## Searching crystals that contain oxygen for a chosen density

One by one, 13 crystals that contain oxygen are calculated with SevenNet-0 in SevenNet 0.13.0, with the goal of finding a density of 3.378 g/cm³ within 0.100 g/cm³.

For every candidate, the mean atomic mass is known in advance and is given in the following table.

| candidate | structure | mean atomic mass (u) |
|---|---|---|
| SiGeO4 | Pmn2_1 | 27.45 |
| Mg2ZrHfO6 | I4/m | 41.43 |
| Zn2Al2O5 | P6_3/mmc | 29.41 |
| LaYTi2O6 | Fm-3m | 41.95 |
| GeSnCO | P3m1 | 54.84 |
| ZrSi2GeO8 | I-4m2 | 29.00 |
| In2FeO4 | spinel | 49.93 |
| HfGeO4 | P-6m2 | 52.52 |
| LuYO3 | I4/mcm | 62.37 |
| YScO3 | P6_3/mmc | 36.37 |
| ZrHfCd2O6 | Fm-3m | 59.05 |
| MgAl2O4 | spinel | 20.32 |
| Al2O3 | Pnma | 20.39 |

Earlier results for crystals that contain oxygen show that those with a higher mean atomic mass mostly have a higher density. This trend guides the choice among the candidates.

Starting with Mg2ZrHfO6, we obtain a density of 5.412 g/cm³. This is too high, so a crystal with a lower mean atomic mass is chosen next: MgAl2O4, with a mean atomic mass of 20.32 u. It gives 3.464 g/cm³. Since this result falls within the tolerance, this is the crystal that was sought, found after two runs.